# Screening crystals of space group P3m1 for a target maximum zone-centre phonon frequency without LO shift

This search goes through 15 crystals of space group P3m1, calculating the maximum zone-centre phonon frequency without LO shift of each in turn with PBEsol in the unnamed code, until one reaches 600.25 cm⁻¹ within 20.00 cm⁻¹.

Known values of the bulk modulus, from earlier calculations, for each candidate:

```
candidate     bulk modulus (GPa)
YScGaN3                   195.03
Al2InAsP2                  74.67
TaWSi2C4                  224.89
Mg2ZnCdSe4                 51.61
ZrHfRuN3                  296.50
TaAlCN                    199.96
Al3Ga2InP6                 81.93
TaNbMo                    217.98
Mg3Hg3Te4Se2               41.34
Al2Ga4P3N3                116.54
ZnCd5Se3S3                 58.11
Nb2W2CN3                  361.31
TaNbSi                    171.37
Cd6SeS5                    59.42
InAgAuSb                   82.77
```

The choice is guided by earlier results for crystals of space group P3m1: where the bulk modulus is higher, the maximum zone-centre phonon frequency without LO shift is mostly higher too. First up: TaNbSi, with a maximum zone-centre phonon frequency without LO shift of 422.88 cm⁻¹. With the value too low, TaWSi2C4 is tried next for its higher bulk modulus of 224.89 GPa. Result: 785.41 cm⁻¹. Drawing a straight line through the last two points suggests a bulk modulus of roughly 197.55 GPa, so TaAlCN (199.96 GPa) is next. It gives 729.77 cm⁻¹. That is too high, so a crystal with a lower bulk modulus is next: YScGaN3, whose bulk modulus is 195.03 GPa. It gives 611.90 cm⁻¹. This crystal is the one sought, matching 600.25 cm⁻¹. The search ends after four runs.